# Status of the search among crystals that contain arsenic for a wanted band gap

The question is which of 13 crystals that contain arsenic has a band gap of 0.693 eV, within 0.060 eV. I answer it by calculating the candidates one after another with PBE in GPAW. For the structures I used geometries previously relaxed with PBEsol. Here is the mean atomic mass of every candidate, known in advance.

| candidate | structure | mean atomic mass (u) |
|---|---|---|
| AlGa4InAs6 | Cm | 73 |
| NiRhAs | P4/nmm | 79 |
| AlInAsP | Pmn2_1 | 62 |
| Al8Sb3AsP4 | R3m | 49 |
| WMo4As4P | Cm | 90 |
| Sr2AsH | P4/mmm | 63 |
| InAsO4 | P3_121 | 42 |
| Al3Sb2As | P3m1 | 67 |
| Al2AsP | Cc | 40 |
| Al3InSbAs3 | Cm | 68 |
| BaCu2As2 | I4/mmm | 83 |
| Ga3In3Sb3As2P | Pm | 92 |
| KCdAs | P4/nmm | 75 |

I used a trend from earlier results for crystals that contain arsenic. Those with a higher mean atomic mass mostly have a smaller band gap. I started with InAsO4. Its band gap comes out as 2.485 eV. The value is above the target. I therefore chose BaCu2As2, with its higher mean atomic mass of 83 u, and got 0.000 eV. Drawing a straight line through the two latest results suggests a mean atomic mass of roughly 72 u. The closest remaining crystal is AlGa4InAs6, at 73 u, which yields 0.474 eV. A straight line through the last two results puts the target at a mean atomic mass of about 68 u. Of the remaining candidates, Al3InSbAs3 comes nearest (68 u), and it gives 0.676 eV. This crystal is the one that matches the target of 0.693 eV, so the search is complete.